# Which crystal to pick among crystals that contain bismuth for a target shear modulus

Among 12 crystals that contain bismuth, the task is to find one with a shear modulus of 53.9 GPa, within 2.0 GPa. Candidates were run with SevenNet-0 in SevenNet 0.13.0, one by one. Previous calculations already provide the mean nearest-neighbour distance for all candidates. They are collected in the table.

```
candidate	structure	mean nearest-neighbour distance (Å)
LaScAlBiO6	R3	2.05
VBi2SbO8	P-1	1.98
Bi4IBr3O4	Pm	2.50
Y4NbBi2SbSe14	C2/m	2.77
ScBiSb2Te3Se3	Pm	2.83
YBi2	Cmce	3.20
HfPtBi	I4mm	2.90
TiAl2BiO6	R3	1.97
La3In4BiO12	Pm	2.23
La4BiSb	I4mm	3.33
Li2Pd4BiAsO8	P4mm	1.99
ZnCdSi2Bi4	I-4	2.76
```

Earlier results for crystals that contain bismuth show that those with a larger mean nearest-neighbour distance mostly have a lower shear modulus. This guides the choice of the next candidate.

First in line is Y4NbBi2SbSe14. Its shear modulus is 13.2 GPa.

Since the value is too low, the next candidate should have a smaller mean nearest-neighbour distance. That is TiAl2BiO6, at 1.97 Å, and it yields 67.8 GPa.

A linear estimate from the last two results points to a mean nearest-neighbour distance near 2.17 Å. The closest remaining candidate is La3In4BiO12, at 2.23 Å, which yields 46.6 GPa.

A straight-line estimate through the last two results lands at a mean nearest-neighbour distance of about 2.14 Å. Since LaScAlBiO6, at 2.05 Å, is closest among the rest, it was run next and gave 44.5 GPa.

With LaScAlBiO6 the value went the wrong way, contrary to the rule of thumb. Clearly the mean nearest-neighbour distance does not decide everything, and the search goes on. Since the value is too low, the next candidate should have a smaller mean nearest-neighbour distance. That is VBi2SbO8, at 1.98 Å, and it yields 53.1 GPa.

That settles it. This crystal is the one looked for, after five runs in total.